The question considered here is which of 14 crystals that contain indium has a band gap of 4.798 eV, within 0.200 eV. The band gap is calculated for one candidate at a time with LAK in VASP 6.6.1. Before these calculations, the structures were relaxed with a different method, PBEsol.

The following table gives the mean atomic mass of every candidate, which is available beforehand:

| candidate | structure | mean atomic mass (u) |
|---|---|---|
| Sc3InN4 | R-3m | 38.21 |
| BaIn2CoAg | I4mm | 106.75 |
| ScInSi2O7 | C2 | 29.81 |
| Ga3InP4 | R3m | 55.99 |
| InAg3Au | Cm | 127.08 |
| BaIn2AgIr | I4mm | 133.41 |
| Nb3In | Pm-3n | 98.38 |
| In2Ag | C2/m | 112.50 |
| GaIn4Sb2P3 | Cm | 86.54 |
| In2Sb2Te3S3 | Cm | 95.21 |
| Ga2In3Sb4As | Imm2 | 104.59 |
| Al3InO6 | R3 | 29.18 |
| AlIn3P4 | I2_12_12_1 | 61.92 |
| Sc3Ga2InN6 | Cm | 39.43 |

The selection is guided by a trend found earlier for crystals that contain indium: those with a higher mean atomic mass tend to have a smaller band gap. The search begins with In2Sb2Te3S3. Its band gap is calculated to be 0.842 eV. A lower mean atomic mass is called for, as the last value was too low. For Al3InO6, with a mean atomic mass of 29.18 u, the calculation gives 4.765 eV. Since this result is within the tolerance, the crystal in question is the one looked for.